## Number of layers as a control parameter for the electron affinity of GaS (P6_3/mmc)

The aim was to identify the number of layers at which GaS (P6_3/mmc) has an electron affinity of 3.68 eV, within 0.01 eV. To this end, revPBE+D3 calculations were carried out with GPAW. Prior to these calculations, all structures were relaxed at the PBE+D3(BJ) level. Only the settings 1, 2, 3 and 4 layers could be sampled in the calculations.

A first run at 1 layer gave 3.46 eV.

The first run was performed at an end of the range of settings and fell short of the target. The remaining candidates therefore lay on one side only, and the calculation was repeated with 2 layers, giving 3.61 eV.

The last step went in the right direction but not far enough, so 3 layers was tried next. It gave 3.68 eV.

With this value, the target is reproduced within the tolerance, and the search was terminated.